# Searching crystals of space group R3 for a chosen effective electron mass

Here we look for a crystal with an effective electron mass of 0.130 mₑ, within 0.030 mₑ, among 9 crystals of space group R3. One candidate at a time is calculated with PBEsol using Quantum ESPRESSO 7.5. These calculations start from structures that had already been relaxed with PBE.

Earlier calculations give the minimum direct gap of each candidate, listed in the table below.

```
candidate  minimum direct gap (eV)
LiTa2AuO6                     1.78
Al5GaN6                       3.51
AlIn3O6                       1.64
ScIn3O6                       2.07
La5ScO9                       3.86
Al3InO6                       3.50
Al3BiO6                       2.73
Cd2GeSnO6                     0.53
Na2TaNbO6                     2.74
```

Since earlier results for crystals of space group R3 show that a larger minimum direct gap mostly comes with a larger effective electron mass, the minimum direct gap gives us a hint about where to look.

First on the list is Na2TaNbO6, which gives an effective electron mass of 0.748 mₑ. The value lies above the target. A crystal with a smaller minimum direct gap is therefore next: Cd2GeSnO6, whose minimum direct gap is 0.53 eV. It gives 0.135 mₑ. This crystal matches the target, which ends the search after two runs.